# Matching a required density within crystals that contain nickel

We calculate the density of 11 crystals that contain nickel one by one with SevenNet-l3i5 in SevenNet until one lands within 0.2 g/cm³ of 7.6 g/cm³. The table below lists the known mean atomic mass of each candidate.

```
candidate    structure  mean atomic mass (u)
LaNi2Pt3          Cmmm                 140.3
CoNi3Cu2Sn6      P-3m1                  89.5
CoNi3Pt2Si6       P4mm                  66.1
Sr2NiCuP2        P-6m2                  59.9
NiPt2Si6          Immm                  68.6
NiCu2AuSn4        P3m1                 107.2
LiAlNi4Se8       F-43m                  64.3
Ni7Si2Ge2         P3m1                  55.7
Al3Ni2            R-3m                  39.7
CoNiMoSi6         I4mm                  42.5
Ni2AuSn          P-6m2                 108.3
```

Earlier results for crystals that contain nickel show that a higher mean atomic mass mostly goes with a higher density. This guides the choice of the next candidate.

1. We start with CoNi3Pt2Si6, which gives 8.8 g/cm³.
2. That is too high, so the next candidate has a lower mean atomic mass: Ni7Si2Ge2, at 55.7 u. It gives 7.7 g/cm³.

This crystal fits the target of 7.6 g/cm³, and the search stops here.